**Finding the strain along [100] under uniaxial stress that gives Ti2CN (P4/mmm) the desired density**

Calculations with PBEsol in VASP 6.6.1 were used to determine at which strain along [100] under uniaxial stress the density of Ti2CN (P4/mmm) comes to 5.263 g/cm³, within 0.006 g/cm³. Runs are available at -1, 0, +1 and +2 % and at no other settings, which means the setting in question can only be one of these.

At 0 %, the first value obtained is 5.275 g/cm³. It is known that stretching a crystal usually lowers its density. With the current value too high, this pointed the search toward +2 %, and the run there gave 5.214 g/cm³. Since the results at 0 % and +2 % bracket the target, +1 %, which lies between them, is tried next. It gives 5.244 g/cm³. Here the search stops short of success: the target 5.263 g/cm³ lies between the results for 0 % and +1 %, with no setting in between, and neither result is within the tolerance. The closer one is 0 %, at 5.275 g/cm³, and linear interpolation suggests about +0.4 %.